Finding the pressure that gives NbN (WC type) a target volume per atom

The aim is to find the pressure at which NbN (WC type) has a volume per atom of 10.387 Å³ (tolerance 0.020 Å³). Calculations were run with PBEsol in Quantum ESPRESSO. The available settings are limited to 0, 3, 6, 9 and 12 GPa.

Starting at 0 GPa, the value obtained is 10.660 Å³. The current value is too high, and pressure lowers the volume per atom. The search therefore continued with 6 GPa, which produced 10.478 Å³. Drawing a straight line through the last two results puts the target near 9.0 GPa. At 9 GPa, the nearest setting available, the value is 10.393 Å³. The value is accepted, being within the tolerance, and the search ends.